The question here is at which pressure the mean nearest-neighbour distance of LaFeAsO (P4/nmm) reaches 2.3148 Å, within 0.0010 Å. I answered it with PBEsol calculations in VASP 6.6.1. The calculations can only be done at 0, 1.5, 3 and 6 GPa.

The first run, at 0 GPa, gives 2.3254 Å. So far the result is too high. Since pressure usually brings the atoms closer together, the next setting should be 1.5 GPa. The run with 1.5 GPa gives 2.3201 Å. A linear estimate from the last two runs puts the target near 3.0 GPa. The closest setting I can use is 3 GPa. The result there is 2.3141 Å. This is within the tolerance. The search is complete.